# Tuning the lattice parameter c of Na4SrTe2F2 (P4/mmm) by pressure

We search for the pressure that brings the lattice parameter c of Na4SrTe2F2 (P4/mmm) to 10.9059 Å. The tolerance is 0.1000 Å. All runs use SevenNet-0+D3(BJ) in SevenNet 0.13.0. We can run at 0, 1, 2 and 4 GPa. No other settings are possible.

We start at 0 GPa. The result is 13.3954 Å.

The current value is too high. The next setting follows from physics, because pressure usually shortens the lattice parameters. We choose 1 GPa. It yields 11.8414 Å.

Drawing a straight line through the last two results gives about 1.6 GPa. The nearest setting we can use is 2 GPa. There the value is 11.4272 Å.

The last two runs, joined by a straight line, hit the target near 3.3 GPa. The closest available setting is 4 GPa, which gives 10.8732 Å.

With 10.8732 Å at 4 GPa, the target is met after four runs.